### Screening crystals of three elements for a target maximum zone-centre phonon frequency without LO shift

We are given 11 crystals of three elements and wish to find one whose maximum zone-centre phonon frequency without LO shift lies within 30.00 cm⁻¹ of 805.91 cm⁻¹. The maximum zone-centre phonon frequency without LO shift is computed for a single candidate at a time, with PBEsol in Quantum ESPRESSO.

For each candidate the volume per atom has been calculated before, and the values are listed in the table.

```
candidate         volume per atom (Å³)
AgAuSn (I4/mmm)                 19.610
LiYO2 (I4_1/amd)                12.545
CaGeO3 (R-3c)                   14.167
HfTiN2 (P-6m2)                  10.380
KNbO3 (P4mm)                    12.791
GaAlN2 (R3m)                    10.946
ScPO4 (I4_1/amd)                10.449
MgSiN2 (R3m)                    10.845
GaCuS2 (I-42d)                  18.232
LaAlP2 (P3m1)                   26.998
Sr3SbN (Pm-3m)                  27.003
```

Earlier results for crystals of three elements show that those with a larger volume per atom mostly have a lower maximum zone-centre phonon frequency without LO shift. We use this to guide the choice. The search opens with Sr3SbN, which gives 237.12 cm⁻¹. The result is below the target. The next candidate should have a smaller volume per atom, and CaGeO3, at 14.167 Å³, gives 795.08 cm⁻¹. That matches the target of 805.91 cm⁻¹, so this crystal is the one sought.